The question is at which biaxial strain in the (001) plane the mean nearest-neighbour distance of ReMoO6 (P4/mmm) comes to 1.858 Å, within 0.002 Å. The runs use PET-MAD-S 1.6 in UPET. The available settings are -2, -1, 0, +1 and +2 %. No other setting can be run.

The search starts at 0 %. The result is 1.869 Å.

Result so far: too high. From physics, stretching a crystal usually moves its atoms apart. The search therefore continues with -2 %, which gives 1.847 Å.

From the last two runs, a straight line puts the target at about -1.0 %. At -1 %, the closest setting, the run gives 1.858 Å.

This lies within the tolerance. The search is complete after three runs.